## Searching among crystals of two elements for a chosen product of resistivity and mean free path

Here the search runs over 11 crystals of two elements: the aim is a product of resistivity and mean free path of 10.784 ×10⁻¹⁶ Ω m², within 0.300 ×10⁻¹⁶ Ω m², and each candidate is calculated on its own with PBEsol in VASP.

For each candidate, the Fermi velocity has already been calculated. Those values are as follows.

```
candidate	mean Fermi velocity (×10⁵ m/s)
Ag2Sn (R-3m)	11.20
Co3Au (Cu3Au type)	3.45
Ag3Ir (P-6m2)	4.87
PtRu (WC type)	3.67
TaRh3 (Cu3Au type)	5.38
Ta3Nb (P4/mmm)	5.20
NbZn3 (Cu3Au type)	5.58
PtRu3 (Pmmm)	4.80
AuSn (NiAs type)	11.41
LiPt (WC type)	8.60
TiGe2 (I4/mmm)	4.44
```

Among crystals of two elements, a higher Fermi velocity has usually gone hand in hand with a larger product of resistivity and mean free path. That pattern steers the search. We start with Co3Au, which gives 6.215 ×10⁻¹⁶ Ω m². The last result is too low. Going to a higher Fermi velocity means LiPt, with 8.60 ×10⁵ m/s, and its result is 9.692 ×10⁻¹⁶ Ω m². To bring the value up, the next choice has a higher Fermi velocity: Ag2Sn, at 11.20 ×10⁵ m/s, giving 9.823 ×10⁻¹⁶ Ω m². Since the value is below the target, a crystal with a higher Fermi velocity comes next. AuSn, whose Fermi velocity is 11.41 ×10⁵ m/s, yields 10.902 ×10⁻¹⁶ Ω m². This crystal is the one the search set out to find.